At what strain along [010] under uniaxial stress does the density of ScTiN2 (Pmmn) come to 4.82 g/cm³, within 0.01 g/cm³? Calculations with PET-MAD-S 1.6 in UPET answer this. The computed data cover only the settings -2, -1, 0, +1 and +2 %.

A first calculation at 0 % yields 4.84 g/cm³. It is known that stretching a crystal usually lowers its density. As the value obtained so far is too high, +1 % is chosen next and yields 4.81 g/cm³. As this lies within the tolerance, no further runs are needed. The search took two runs. The exact target of 4.82 g/cm³ corresponds, by interpolation, to about +0.67 %.